The target is a density of 2.585 g/cm³ for AlB5P6 (Amm2), within 0.020 g/cm³. The setting to vary is pressure. Each run uses LDA in CP2K. The settings at which a calculation may be performed are restricted to 0, 1.5, 3 and 6 GPa.

A first calculation at 0 GPa gives 2.242 g/cm³.

So far the result was too low. It is known that pressure raises the density. That pointed to 3 GPa as the next setting. The run gave 2.444 g/cm³.

A linear estimate from the last two runs points to about 5.1 GPa. The run at 6 GPa is the nearest possible. Its value is 2.584 g/cm³.

This result is within the tolerance. In total the search used three runs.